Searching crystals with the rock-salt structure for a target maximum zone-centre phonon frequency without LO shift

Among 11 crystals with the rock-salt structure, we want one whose maximum zone-centre phonon frequency without LO shift is 400 cm⁻¹, within 10 cm⁻¹. The maximum zone-centre phonon frequency without LO shift is calculated for each candidate in turn, with PBEsol in VASP 6.6.1. We already have the bulk modulus of every candidate from earlier calculations. The table sums it up.

<table>
<tr><th>candidate</th><th>bulk modulus (GPa)</th></tr>
<tr><td>RbI</td><td>11.1</td></tr>
<tr><td>SrSe</td><td>45.4</td></tr>
<tr><td>YSb</td><td>65.5</td></tr>
<tr><td>NbC</td><td>321.8</td></tr>
<tr><td>SrTe</td><td>35.6</td></tr>
<tr><td>ZrP</td><td>147.6</td></tr>
<tr><td>AlSb</td><td>68.9</td></tr>
<tr><td>SrS</td><td>53.2</td></tr>
<tr><td>TiSi</td><td>123.3</td></tr>
<tr><td>SrO</td><td>93.9</td></tr>
<tr><td>EuTe</td><td>40.1</td></tr>
</table>

Within crystals with the rock-salt structure, the maximum zone-centre phonon frequency without LO shift is mostly higher when the bulk modulus is higher, based on earlier results. We lean on that here.

First up is RbI, with a maximum zone-centre phonon frequency without LO shift of 74 cm⁻¹. Since the value is too low, we try ZrP, which has a higher bulk modulus of 147.6 GPa. Result: 332 cm⁻¹. That is too low, so we move to a crystal with a higher bulk modulus: NbC, at 321.8 GPa. It gives 542 cm⁻¹. Summary of where the search ended: after three runs, the results and the guiding rule point to a bulk modulus between 147.6 GPa and 321.8 GPa. None of the candidates we have not yet tried sits in that window. For reference, the nearest value we found was 332 cm⁻¹, for ZrP.